We want the volume per atom of Pt2MoSi3 (Pmc2_1) to come to 15.08 Å³, give or take 0.01 Å³, by changing the strain along [100] under uniaxial stress. Each run is a calculation with PET-OMat-S in UPET 0.3.1. Only the following settings are available for runs: 0, +1, +2 and +3 %.

A first calculation at +3 % yields 15.13 Å³.
The value so far is too high. Since stretching a crystal usually gives it more volume, the next setting should be +2 %. The run at +2 % gives 15.08 Å³.
This result is close enough to the target of 15.08 Å³, and we stop here after two runs.